### Finding the biaxial strain in the plane normal to [001] that gives Ga2O3 (corundum) the wanted energy above the undeformed crystal

The task is to find the biaxial strain in the plane normal to [001] at which the energy above the undeformed crystal of Ga2O3 (corundum) reaches 15.1 meV/atom, within 1.0 meV/atom. We answer this with PBEsol calculations in the unnamed code. Runs can only be done at the following settings: -3, -2.25, -1.5 and -0.75 %.

Starting at -0.75 %, we obtain 1.6 meV/atom.
The result so far is too low. Since the energy rises as the crystal is deformed further, the next run uses -2.25 %, which gives 15.0 meV/atom.
This is within the tolerance of the target, so the search stops here.